# Finding a crystal with a set maximum gap near the Fermi level among point defects in crystals that contain selenium

We are looking among 8 point defects in crystals that contain selenium for one with a maximum gap near the Fermi level of 0.56 eV, to within 0.04 eV. Each candidate is calculated separately with PBE in SIESTA 5.4.2. The table below lists the distance to the site's neighbours of each candidate, taken from earlier calculations.

\begin{tabular}{lrrr}
\hline
candidate & crystal structure & defect & mean distance to neighbours (Å) \\
\hline
Zn5TeSe4 & I-4m2 & 10\% Sb & 2.9584 \\
Na2Ag2TeSe & P4mm & Br-doped, cell of 24 atoms & 3.2391 \\
PbSe & I4/mmm & 25\% Au, +1\% biaxial strain in the (001) plane & 3.0748 \\
HgAl2Se4 & C2 & 25\% Sn, +3\% biaxial strain in the (110) plane & 2.7568 \\
Zn3CdSeS3 & P3m1 & Al-doped, +3\% biaxial strain in the (0001) plane, cell of 32 atoms & 2.3800 \\
Cd5TeSe2S2 & I-4m2 & 10\% Ga & 2.7044 \\
Pb2SeS & P4/nmm & 25\% P & 3.0330 \\
MgZn4Se2S3 & R3m & 11.1\% Cl & 2.6685 \\
\hline
\end{tabular}

For point defects in crystals that contain selenium, earlier results show a maximum gap near the Fermi level that is mostly smaller where the distance to the site's neighbours is larger. We let this guide which candidate to try.

The first candidate is Al-doped Zn3CdSeS3. Its maximum gap near the Fermi level comes out as 1.33 eV.

Too high. The next candidate is Zn5TeSe4 with 10% Sb, with a larger distance to the site's neighbours of 2.9584 Å, and it gives 0.65 eV.

Fitting a straight line to the last two results gives an estimated distance to the site's neighbours of 3.0350 Å. Pb2SeS with 25% P, at 3.0330 Å, is the best match left. It yields 0.25 eV.

This search ended without a match. Going by the results so far and the rule that guided the search, the crystal we want should have a distance to the site's neighbours between 2.9584 Å and 3.0330 Å, but none of the candidates we have not yet tried falls in that range. The closest we came was Zn5TeSe4 with 10% Sb, at 0.65 eV.